Choosing the biaxial strain in the (0001) plane that gives Fe4Si3Ge (R3) a target volume per atom

We want the biaxial strain in the (0001) plane that brings the volume per atom of Fe4Si3Ge (R3) to 11.568 Å³, with a tolerance of 0.030 Å³. To find it, we run calculations with MACE-MPA-0 in MACE at several settings. The available settings are limited to -2, -1, 0, +1 and +2 %.

At 0 %, the first calculation gives 11.227 Å³. With the result too low, we use a piece of physics: stretching a crystal usually gives it more volume. That puts the next setting at +1 %, and the calculation gives 11.390 Å³. Using a linear estimate through the last two points gives about +2.1 %. The nearest setting is +2 %, and there the value is 11.556 Å³. This meets the target of 11.568 Å³ within the tolerance, which took three runs in all.